The aim was to find which of 13 crystals of space group Pmn2_1 had a minimum direct gap of 1.119 eV, within 0.100 eV. The minimum direct gap was calculated for one candidate at a time with PBE in CP2K. These calculations used structures relaxed previously with PBEsol.

The table below lists the known mean atomic mass of each candidate.

| candidate | mean atomic mass (u) |
|---|---|
| HfTiO4 | 48.39 |
| InBAsP | 57.88 |
| CdPbSe2 | 119.39 |
| Sr2Li2TeC | 54.79 |
| SiGeO4 | 27.45 |
| HfSiO4 | 45.10 |
| InHO2 | 36.96 |
| FeAsCl | 55.41 |
| InAlN2 | 42.45 |
| TaNbO5 | 50.55 |
| ZrSiO4 | 30.55 |
| ZrTiO4 | 33.85 |
| TiWO5 | 44.53 |

Previous results for crystals of space group Pmn2_1 indicated that the minimum direct gap mostly fell as the mean atomic mass rose, those with a higher mean atomic mass having a smaller minimum direct gap. The search followed this. The calculation for CdPbSe2, taken first, gave 0.957 eV. Being too low, the result pointed to a lower mean atomic mass. InBAsP (57.88 u) was calculated next and gave 0.209 eV. Against the rule of thumb, InBAsP took the result further from the target. The mean atomic mass was clearly not the only factor, and the search continued. Being too low, the result pointed to a lower mean atomic mass. InAlN2 (42.45 u) was calculated next and gave 1.107 eV. That result was within the tolerance, and the search among the crystals ended with this one.